The aim was a lattice parameter a of 5.01 Å for TiO (P-62m), with a tolerance of 0.01 Å, reached by varying the share of Ti replaced by Zr. All runs were done in VASP at the AM05 level. Runs were available for 0, 16.7, 50, 83.3 and 100 %, and only for these.

The run at 0 % came first and yielded 4.97 Å. With the first run at the end of the range and its value too low, only one direction was left to search. The run at 16.7 % followed and returned 5.01 Å. This lay close enough to 5.01 Å, and the search was ended after two runs.